Our task is to locate the biaxial strain in the (010) plane that brings the density of NbReMo2S8 (Imm2) to 5.654 g/cm³, within 0.010 g/cm³, by means of PET-MAD-S 1.6+D3(BJ) calculations in UPET 0.3.1. Calculations are available only at the following settings: -1.5, -0.75, 0, +0.75 and +1.5 %.

We begin at 0 %, which yields 5.571 g/cm³. We know from physics that stretching a crystal usually lowers its density. With the present value too low, the appropriate next setting is -0.75 %, and the calculation there gives 5.649 g/cm³. This lies within the tolerance of the target, and the search ends here after two runs.